Calculations with PBEsol in VASP determine the work function of 13 films with (110) faces, one at a time, until one comes to 6.9 eV, within 0.1 eV.

The table lists the mean nearest-neighbour distance of each candidate from earlier calculations.

| candidate | crystal structure | film | mean nearest-neighbour distance (Å) |
|---|---|---|---|
| GeBiTe2(110) | P2/m | 12.3 Å | 2.867 |
| LaZn2(110) | Imma | 7.9 Å | 2.712 |
| Al2NiCu(110) | P4/mmm | 10.2 Å | 2.467 |
| InN(110) | rock salt | 8.2 Å | 2.259 |
| CePt(110) | Cmcm | 7.2 Å | 2.819 |
| YRh(110) | CsCl type | 9.6 Å | 2.834 |
| MgAg(110) | CsCl type | 9.3 Å | 2.818 |
| LuInCu2(110) | Heusler | 6.8 Å | 2.734 |
| MnFeRh2(110) | – | 8 Å, Fe at the surface | 2.532 |
| W2MoSi6(110) | Fmmm | 3.9 Å | 2.384 |
| CuAgO4(110) | Imma | 6.1 Å | 1.882 |
| W3Mo4(110) | C2/m | 8.6 Å | 2.600 |
| SrCd(110) | CsCl type | 14.0 Å | 3.372 |

Earlier data on films with (110) faces show that the work function is mostly smaller where the mean nearest-neighbour distance is larger. This holds for films with (110) faces and directs the search.

For W3Mo4(110), the first candidate, the work function comes out as 4.5 eV.

With the value too low, the next candidate is CuAgO4(110), with a smaller mean nearest-neighbour distance (1.882 Å). It yields 6.9 eV.

This crystal meets the target of 6.9 eV, so the search stops here.